Mean nearest-neighbour distance of Ti2GaC (P6_3/mmc) versus thickness of a film with (10-10) faces: search for a target value

Runs with r2SCAN in the unnamed code determine at which thickness of a film with (10-10) faces the mean nearest-neighbour distance of Ti2GaC (P6_3/mmc) comes to 2.217 Å, within 0.002 Å. Calculations are available only at 5.3, 7.9, 10.5 and 13.2 Å.

A first run at 10.5 Å gives 2.240 Å.

This lies above the target. To find the direction, a second run is made at 7.9 Å, which gives 2.231 Å.

The step was too small. Going further, to 5.3 Å, gives 2.218 Å.

With the target of 2.217 Å met within tolerance, no further run is needed. The search took three runs.